Finding the pressure that gives SrTi2PbO6 (P4/mmm) a target density

We want to find the pressure at which SrTi2PbO6 (P4/mmm) has a density of 6.85 g/cm³, give or take 0.03 g/cm³. The runs use revTPSS in VASP 6.6.1. The set of settings that can be run is fixed to 0, 5, 10 and 20 GPa.

Running at 0 GPa first, we obtain 6.61 g/cm³. The current result is too low. It is known that pressure raises the density, so the search continues with 10 GPa. This gives 6.94 g/cm³. A linear estimate from the last two runs suggests 7.3 GPa. The nearest setting on offer is 5 GPa, and it gives 6.78 g/cm³. Between 5 GPa and 10 GPa, two adjacent settings, the result crosses 6.85 g/cm³, but neither lands within the tolerance. The nearest result is 6.78 g/cm³, from 5 GPa. Interpolating linearly between them gives an estimate of about 7.2 GPa.